This page records a search among 13 crystals of space group C2/m for a formation energy of -2.8984 eV/atom, with a tolerance of 0.0900 eV/atom. Each candidate is calculated in turn with r2SCAN in GPAW 26.7.0. Below, each candidate is listed with its known mean atomic mass.

| candidate | mean atomic mass (u) |
|---|---|
| Ni3Sn2Bi2 | 118.78 |
| TaNbRe2 | 161.57 |
| ZrNbSi4 | 49.41 |
| HfNb5N6 | 60.59 |
| Sn8Se5S3 | 90.04 |
| Ta6WSi7 | 104.72 |
| Mg2Ge3O8 | 30.35 |
| ZrHfTi2S8 | 51.83 |
| CuPt | 129.31 |
| Cu3SbTe4 | 102.85 |
| ZrNbRe2 | 139.14 |
| TaW2Mo2 | 148.11 |
| TiSiO4 | 23.32 |

For crystals of space group C2/m, previous results suggest that the formation energy is usually higher when the mean atomic mass is higher. This steers the search.

A first calculation, for Cu3SbTe4, yields a formation energy of -0.0013 eV/atom. The result is too high. Choosing a lower mean atomic mass, we take TiSiO4, whose mean atomic mass is 23.32 u, and get -2.9271 eV/atom. That makes this the crystal we were after, and the search is complete.